### A crystal with a chosen phonon-limited resistivity at 300 K among crystals of space group I4mm

You wanted to know which of the 10 crystals of space group I4mm has a phonon-limited resistivity at 300 K of 46.06 μΩ cm, within 1.00 μΩ cm. Since the phonon-limited resistivity at 300 K has to be calculated for one candidate at a time, I ran them one after another with PBEsol in the unnamed code.

The table below lists the Fermi velocity of each candidate, taken from earlier calculations.

| candidate | mean Fermi velocity (×10⁵ m/s) |
|---|---|
| TiAlAg | 3.79 |
| VSiGe | 4.92 |
| TaSiGe | 7.89 |
| SnP | 13.65 |
| AlNiAg | 7.28 |
| TaNbMo | 5.28 |
| TiAlIr | 2.37 |
| SnSb | 12.47 |
| SnAs | 13.30 |
| TiWGe | 3.45 |

The choice was guided by earlier results for crystals of space group I4mm, where those with a higher Fermi velocity mostly have a lower phonon-limited resistivity at 300 K.

My first choice was TaSiGe, and its phonon-limited resistivity at 300 K turned out to be 10.00 μΩ cm.

The value fell short, so I went on to TiAlIr, whose Fermi velocity of 2.37 ×10⁵ m/s is lower. It came out at 46.45 μΩ cm.

That matches 46.06 μΩ cm, so this crystal is the one the search was after.